Finding the right biaxial strain in the (001) plane for the band gap of Al4AsP3 (Cm)

You wanted to know what biaxial strain in the (001) plane brings the band gap of Al4AsP3 (Cm) to 1.424 eV, give or take 0.010 eV. I ran PBE calculations in Quantum ESPRESSO to find out. Bear in mind that the only settings available for runs are 0, +1.2, +2.4 and +3.6 %.

I started at 0 %, which gave 1.488 eV.

The first run used a setting at one end of the range, and its result was too high. That leaves only the settings on one side, so I tried +1.2 % next, which gave 1.429 eV. That falls within the tolerance, so no further runs were needed.